Among 10 crystals that contain bismuth, the aim was a shear modulus of 47.5 GPa to within 2.0 GPa. Each candidate was calculated in turn with LDA in SIESTA 5.4.2.

From earlier calculations, the candidates had the following values of mean nearest-neighbour distance:

```
candidate                  mean nearest-neighbour distance (Å)
TiBiO3 (cubic perovskite)                                 2.11
NaBiO3 (R3c)                                              2.14
Y3BiCl12 (Im-3m)                                          2.57
GaInBiAs (R3m)                                            2.56
YNiBi (half-Heusler)                                      2.74
Li12Bi3Sb (Pm-3m)                                         2.81
InBi (zinc blende)                                        2.89
YPdBi (half-Heusler)                                      2.85
Bi2Te2S (R-3m)                                            3.00
Na6BiSb (P-6m2)                                           3.06
```

Earlier results for crystals that contain bismuth showed that those with a larger mean nearest-neighbour distance mostly had a lower shear modulus, and this guided the choice. The shear modulus of InBi, the first candidate, was 15.8 GPa. The value fell short of the target, so we moved to a smaller mean nearest-neighbour distance and took NaBiO3 (2.14 Å), which gave 53.7 GPa. Too high: the next choice was Y3BiCl12, whose mean nearest-neighbour distance was larger at 2.57 Å. The result was 16.6 GPa. The result was below the target, so GaInBiAs came next, at a smaller mean nearest-neighbour distance of 2.56 Å. It gave 23.9 GPa. The search ended without a match. Going by the results so far and the rule that guided the search, the wanted crystal should have had a mean nearest-neighbour distance between 2.14 Å and 2.56 Å, but none of the untried candidates fell in that range. The closest result was that of NaBiO3, at 53.7 GPa.